# Crystals of space group Pmn2_1: selection by bulk modulus

Among 12 crystals of space group Pmn2_1, one is sought whose bulk modulus equals 167.53 GPa within 5.00 GPa. Each candidate is calculated in turn with PET-MAD-S 1.6 in UPET.

Values of the volume per atom for the candidates are known from earlier calculations and are collected below.

```
candidate   volume per atom (Å³)
IrAsS                     16.964
HfIrSi2                   15.095
ZrTiSn2                   21.780
AlCd2AgS4                 23.275
IrBiS                     20.615
ZrTiN                     14.200
IrSbS                     19.500
ScNbB2                    12.138
Ga2InSbAsP                25.449
In2TeS                    29.310
Pd2SiSn                   17.094
TiWO5                     13.085
```

In earlier results for crystals of space group Pmn2_1, those with a larger volume per atom mostly had a lower bulk modulus. The search relies on this trend when choosing candidates.

The first calculation is made for IrSbS and yields 127.33 GPa.

This is too low, so the next candidate should have a smaller volume per atom: HfIrSi2, with 15.095 Å³. It gives 170.88 GPa.

That result is within the tolerance, so this is the crystal that was sought.